Finding the pressure at which Rh (fcc) reaches a wanted volume per atom

At which pressure does the volume per atom of Rh (fcc) reach 13.04 Å³, within 0.04 Å³? We answer this with LDA calculations in the unnamed code. Runs can be performed at -2, -1, 0, 0.9, 2.1, 4.5, 15, 22.5 and 30 GPa, but not at any intermediate setting.

A first run at 30 GPa gives 12.24 Å³. So far the value is too low. We know that pressure lowers the volume per atom, so the search continues with 15 GPa and obtains 12.67 Å³.

A straight line through the last two runs reaches the target at about 2.09 GPa. The nearest available setting, 2.1 GPa, gives 13.14 Å³. A linear estimate from the last two results points to about 4.84 GPa, so we run at 4.5 GPa and obtain 13.04 Å³. This matches the target of 13.04 Å³ within the tolerance, so the search ends.